## Selecting among films that contain barium a crystal with a chosen ionisation energy

Our question is which of 12 films that contain barium has an ionisation energy equal to 4.106 eV, within a tolerance of 0.100 eV. We answer it by calculating one candidate at a time, with PBEsol in VASP.

Earlier calculations have already given the band gap of every candidate. These values are collected in the following table.

| candidate | crystal structure | film | band gap (eV) |
|---|---|---|---|
| BaLa2ZrO6(001) | P2_1/c | 9.0 Å | 2.59 |
| Ba2MgSO6(110) | Fm-3m | 11.0 Å | 1.25 |
| BaLiTeF(100) | P4/nmm | 4.5 Å | 2.21 |
| BaMgSi(100) | P4/nmm | 4.6 Å | 0.38 |
| BaO2(110) | I4/mmm | 13.3 Å | 2.17 |
| Ba2TlPCl2(11-20) | P-6m2 | 8.9 Å | 0.50 |
| BaIF(100) | P4/nmm | 4.6 Å | 4.16 |
| BaSrNF(11-20) | R3m | 5.8 Å | 0.38 |
| BaZn2P2(101) | I4/mmm | 3.8 Å | 0.66 |
| BaAg2SnSe4(010) | I222 | 3.7 Å | 1.83 |
| Ba2PtH6(110) | Cmce | 10.9 Å | 1.96 |
| BaTa2O6(100) | Pbam | 9.1 Å | 2.74 |

To choose among the candidates, we can draw on earlier results for films that contain barium. In these, crystals with a larger band gap mostly have a higher ionisation energy.

To begin with, we calculate BaAg2SnSe4(010) and find an ionisation energy of 5.691 eV. Because this is too high, the next run is for BaZn2P2(101), a crystal with a smaller band gap (0.66 eV). It yields 4.099 eV. This is the crystal we were looking for, and the search ends here after two runs.